This section identifies which of 13 crystals that contain copper reaches a formation energy of −1.02 eV/atom to within 0.05 eV/atom. Each candidate is calculated in turn with SevenNet-l3i5 in SevenNet.

The mean atomic mass, known beforehand for all candidates, is given in the table below.

```
candidate,structure,mean atomic mass (u)
Cd2CuAuPb2,F222,149.96
CuAsTe,Pnma,88.69
ScZr2CuO6,I-42m,38.69
Zn2CuO3,C2,40.38
CaCuPbO4,I4mm,53.55
Cu5Au3O4,C2,81.05
CuAgPtSn,F-43m,121.30
CoCuPt2,I-4m2,128.16
CuPt2,CdI2 type,151.24
Cu3SeS2,P-6m2,55.62
ZnCu2GeSe4,I-4,72.62
CoCu2Pt,R3m,95.28
MnZn2Cu,P4/mmm,62.31
```

Earlier results for crystals that contain copper show that those with a higher mean atomic mass mostly have a higher formation energy. This guides the choice of candidates.

We start with CuPt2, which gives −0.15 eV/atom. Being above the target, the result calls for a lower mean atomic mass. The next candidate, CoCu2Pt at 95.28 u, gives 0.03 eV/atom. The value for CoCu2Pt lies further from the target than expected from the mean atomic mass. This shows that the mean atomic mass is not all that counts. The search proceeds. Since the result exceeds the target, the next candidate has a lower mean atomic mass. This is ScZr2CuO6 (38.69 u), which gives −2.60 eV/atom. A straight line through the two most recent results meets the target at a mean atomic mass near 72.69 u. The nearest remaining candidate, ZnCu2GeSe4 with 72.62 u, gives −0.37 eV/atom. Drawing a straight line through the last two points gives a mean atomic mass of about 62.73 u for the target. MnZn2Cu, with 62.31 u, is the nearest of those left and gives −0.02 eV/atom. The result for MnZn2Cu does not follow the expected trend and moves away from the target. The mean atomic mass is therefore not the sole influence, and further candidates are calculated. Being above the target, the result calls for a lower mean atomic mass. The next candidate, Zn2CuO3 at 40.38 u, gives −1.04 eV/atom. This crystal is therefore the one sought, found after six runs.